The task: among 13 films with (10-10) faces that contain silicon, find one whose work function is 4.49 eV, within 0.06 eV. We run PBEsol in the unnamed code for one crystal at a time. The table below lists the mean nearest-neighbour distance for every candidate, taken from earlier calculations.

| candidate | crystal structure | film | mean nearest-neighbour distance (Å) |
|---|---|---|---|
| MnAl2Si(10-10) | P6_3/mmc | 3.4 Å | 2.2273 |
| Rh7Si2Pb5(10-10) | – | 11 Å, Si at the surface | 2.5373 |
| TiReSi(10-10) | – | 8 Å, Re at the surface | 2.4771 |
| Si3Ge6SnPb2(10-10) | P31m | 18.7 Å | 2.4960 |
| Co2PdSi6(10-10) | P-3m1 | 9.8 Å | 2.2843 |
| LiSc2Cu3Si3(10-10) | – | 11 Å, Li at the surface | 2.4973 |
| CoNiSi4(10-10) | R-3m | 6.5 Å | 2.2704 |
| Pt2Si(10-10) | P-62m | 5.6 Å | 2.3775 |
| ScCuSi(10-10) | P-62m | 5.5 Å | 2.5168 |
| Co2PtSi6(10-10) | P-3m1 | 9.9 Å | 2.2839 |
| Al5Ru3Si(10-10) | – | 15 Å, Si at the surface | 2.4842 |
| Ti2ReWSi2(10-10) | – | 8 Å, W at the surface | 2.4873 |
| MgSc2Cu3Si3(10-10) | – | 11 Å, Mg at the surface | 2.5252 |

We can lean on earlier results for films with (10-10) faces that contain silicon. In those, crystals with a larger mean nearest-neighbour distance mostly had a smaller work function. The choice follows this trend.

The first candidate is Ti2ReWSi2(10-10). Its work function comes out as 4.61 eV.

Too high. The next candidate should have a larger mean nearest-neighbour distance. We choose ScCuSi(10-10), whose mean nearest-neighbour distance is 2.5168 Å, and get 3.35 eV.

We are below the target. So we look for a smaller mean nearest-neighbour distance. Si3Ge6SnPb2(10-10), at 2.4960 Å, gives 4.01 eV.

After three runs, the search stops here without a match. The results so far, read together with the rule that guided the search, put the wanted mean nearest-neighbour distance between 2.4873 Å and 2.4960 Å. None of the untried candidates falls in that range. The closest result was for Ti2ReWSi2(10-10), at 4.61 eV.